### Searching crystals that contain bromine for a wanted density

Which of 13 crystals that contain bromine has a density of 3.9 g/cm³, within 0.1 g/cm³? We calculate the density for one candidate at a time. Each run uses rSCAN in GPAW. We already have the mean atomic mass of each candidate. The table shows these values.

\begin{tabular}{lrr}
\hline
candidate & structure & mean atomic mass (u) \\
\hline
CsBr & CsCl type & 106.41 \\
NaAgBrCl & R3m & 61.55 \\
TiSnBr6 & Fm-3m & 80.75 \\
LiBr & rock salt & 43.42 \\
Na4Br3Cl & Pm-3m & 45.89 \\
NaAgIBr & R3m & 84.42 \\
Cs2TeBr6 & Fm-3m & 96.98 \\
KBr & rock salt & 59.50 \\
LiBr & wurtzite & 43.42 \\
Na2BrCl & P4/mmm & 40.33 \\
RbBr & CsCl type & 82.69 \\
Rb2TeBr6 & Fm-3m & 86.44 \\
LiBr & zinc blende & 43.42 \\
\hline
\end{tabular}

We know something about crystals that contain bromine from earlier results. Their mean atomic mass and density mostly rise together. So a candidate with a higher mean atomic mass likely has a higher density. We start with Na4Br3Cl. The result is 3.0 g/cm³. The result is below the target. The next candidate should have a higher mean atomic mass. We take TiSnBr6, whose mean atomic mass is 80.75 u. It gives 3.4 g/cm³. Too low. We move to a higher mean atomic mass and choose Cs2TeBr6 (96.98 u). The result is 4.3 g/cm³. A linear estimate from the last two results points to a mean atomic mass near 89.77 u. The closest remaining candidate is Rb2TeBr6 (86.44 u). The result is 4.1 g/cm³. A straight line through the last two results puts the target at a mean atomic mass of about 75.90 u. Of the remaining candidates, RbBr comes nearest, with 82.69 u. It gives 3.9 g/cm³. This is the crystal we were looking for. The search stops here.